At which number of layers does the band gap of GeS (Pnma) come to 1.33 eV within 0.02 eV? This was determined from a series of rev-vdW-DF2 calculations performed with VASP. Runs are available at 1, 2, 3 and 4 layers and at no other settings.

We began at 1 layer, which yields 1.65 eV. Since the first run was made at an extreme setting and the value obtained was too high, the remaining settings all lie on one side. Of these, 2 layers is the next, and it gives 1.41 eV.

The last step went in the right direction but not far enough, so the next run was made further on, at 3 layers. It gives 1.34 eV. With the target of 1.33 eV now matched within the tolerance, the search ends after three runs.